**Screening of crystals that contain copper for a target net spin moment per atom**

Using ABINIT and PBE, the net spin moment per atom of 9 crystals that contain copper is calculated one candidate at a time until a value of 0.373 μB within 0.030 μB is found.

The density of states near the Fermi level of each candidate is known from earlier calculations and is listed below.

| candidate | structure | DOS within 0.2 eV of the Fermi level (states/eV per atom) |
|---|---|---|
| CoCu3 | Fm-3m | 1.472 |
| CoCu2Ag | P2/m | 0.852 |
| Al2CoCu | P4/mmm | 0.373 |
| CoCu | NiAs type | 0.987 |
| AlCu2Mo | F-43m | 0.857 |
| CoCu2Sn | P4/mmm | 0.660 |
| AlCoCuIr | F-43m | 1.049 |
| GaCuO2 | P3m1 | 0.415 |
| CoCu | R-3m | 0.956 |

Earlier results for crystals that contain copper show that those with a higher density of states near the Fermi level mostly have a larger net spin moment per atom. For crystals that contain copper, this is used to guide the choice. For AlCoCuIr, the first candidate, a net spin moment per atom of 0.278 μB is obtained. As the last value lies below the target, CoCu3, with a higher density of states near the Fermi level of 1.472 states/eV per atom, follows. It yields 0.360 μB. The crystal sought is thereby found, and no further candidates are examined.